Finding the pressure at which Cd6TeSe2S3 (P4/mmm) reaches a given lattice parameter a

Here it is shown how the pressure can be found at which the lattice parameter a of Cd6TeSe2S3 (P4/mmm) equals 3.925 Å to within 0.004 Å. Each run is a calculation with CHGNet 0.3.0 in the chgnet package. For this question, the settings at which runs can be carried out are 0, 2, 4, 6 and 8 GPa, and no others.

To begin with, a calculation is made at 6 GPa. It gives 3.957 Å. The result obtained so far is too high. This can be corrected by using the fact that pressure usually shortens the lattice parameters. On that basis 8 GPa is chosen, giving 3.927 Å. The target is therefore met within the tolerance, and the search ends here after two runs.